Which of 14 crystals of space group P4/mmm has a Young's modulus of 163.4 GPa, within 20.0 GPa? We answer this by calculating the Young's modulus of one candidate after another with PBEsol in the unnamed code.

The following table lists the volume per atom of the candidates, taken from earlier calculations.

```
candidate  volume per atom (Å³)
Ta3NbC4                  10.957
Ba2CrHgS4                28.149
Ba2TaRuO6                13.097
AlRh2Mo                  13.698
CdPbSe2                  25.386
Ti4CN3                    9.433
TiTaIr2                  15.089
TiRu2Ge                  13.764
NiSiGe                   14.117
Ti3TaCu2                 14.958
NbCu2Pt                  14.118
NbCo2Ru                  12.504
Nb4CN3                   10.634
AgPt                     15.726
```

Earlier results for crystals of space group P4/mmm show that those with a larger volume per atom mostly have a lower Young's modulus. This guides the choice of candidates.

1. We start with NbCo2Ru, which gives 351.3 GPa.
2. Since the result exceeds the target, the next candidate has a larger volume per atom. This is TiTaIr2 (15.089 Å³), which gives 288.4 GPa.
3. To lower the result, we select AgPt, with a larger volume per atom of 15.726 Å³. Its value is 137.6 GPa.

The results indicate that the wanted crystal should have a volume per atom between 15.089 Å³ and 15.726 Å³, in line with the rule used to select candidates. None of the candidates not yet computed lies in this range. The closest value obtained was 137.6 GPa, for AgPt, with 163.4 GPa as the target. The search comprised three runs in total.